The task is to find, among 15 crystals of space group P4/mmm, a crystal whose maximum zone-centre phonon frequency without LO shift is 258 cm⁻¹, within 10 cm⁻¹. Each candidate is calculated in turn with r2SCAN as implemented in VASP. The volume per atom of each candidate is known from earlier calculations and is listed in the following table.

| candidate | volume per atom (Å³) |
|---|---|
| CoPtSi4 | 14.1 |
| SrCuO2 | 13.2 |
| HfMoN2 | 10.8 |
| AlCuPt2 | 13.8 |
| CoPdSi4 | 14.0 |
| CoNiSi4 | 12.6 |
| HfTaGe2 | 18.7 |
| AgHgO | 18.1 |
| TiMoCN | 10.0 |
| Mg3BN3 | 10.6 |
| RhIr | 14.0 |
| Ge2SeS | 20.9 |
| WSi2 | 15.8 |
| TiPbSeO2 | 16.5 |
| MgRu | 15.2 |

For crystals of space group P4/mmm, earlier results indicate that the maximum zone-centre phonon frequency without LO shift is mostly lower when the volume per atom is larger. The search makes use of this.

The search begins with CoNiSi4. Its maximum zone-centre phonon frequency without LO shift is 437 cm⁻¹. This is too high, so a crystal with a larger volume per atom comes next: CoPdSi4, whose volume per atom is 14.0 Å³. It gives 394 cm⁻¹. A straight line through the last two results puts the target at a volume per atom of about 18.4 Å³. Of the crystals left, AgHgO comes nearest, with 18.1 Å³, and gives 489 cm⁻¹. Against the expected trend, AgHgO moves the result away from the target, which shows that the volume per atom is not all that counts. We continue the search. Since the result is too high, the next candidate should have a larger volume per atom. We choose Ge2SeS, with 20.9 Å³, and obtain 125 cm⁻¹. From the last two results, a linear estimate suggests a volume per atom of about 19.9 Å³. We therefore calculate HfTaGe2, whose volume per atom of 18.7 Å³ is the closest left, and obtain 256 cm⁻¹. This value agrees with the target of 258 cm⁻¹ within the tolerance, so this crystal is the one looked for.